Finding a crystal with a wanted minimum direct gap among crystals of space group I4/m that contain oxygen

A minimum direct gap of 2.091 eV, within 0.100 eV, is wanted from one of 11 crystals of space group I4/m that contain oxygen. Calculations with PBEsol in GPAW 26.7.0 test the candidates one after another. Earlier calculations give the formation energy of each candidate:

```
candidate  formation energy (eV/atom)
Ca2TiPbO6                     -2.4414
Sr2PdTeO6                     -1.8185
Ca2ScVO6                      -3.0008
HfSnPb2O6                     -2.0233
Ba2ZrPbO6                     -2.5947
SrTiO3                        -3.0730
Sr2NbBiO6                     -2.5184
Sr2ZrSnO6                     -2.8727
ZrTiPb2O6                     -2.4373
Zr4HfO10                      -3.5067
Ba2VBiO6                      -2.3313
```

Earlier results on crystals of space group I4/m that contain oxygen show formation energy and minimum direct gap moving in opposite directions in most cases. So a higher formation energy points to a smaller minimum direct gap. We start with Sr2PdTeO6, which gives 1.163 eV. The result falls short of the target, so a lower formation energy is needed. Ba2VBiO6 has -2.3313 eV/atom and gives 0.838 eV. Ba2VBiO6 breaks the rule, since its result moved away from the target. The formation energy alone does not decide. We continue. Since the value is too low, the next candidate has a lower formation energy. That is Sr2ZrSnO6, with -2.8727 eV/atom. Its result is 4.101 eV. Assuming a straight line through the last two results, the target lies at a formation energy of about -2.5392 eV/atom. We pick Sr2NbBiO6, whose formation energy of -2.5184 eV/atom is closest, and get 2.056 eV. So this crystal is the one. The search took four runs.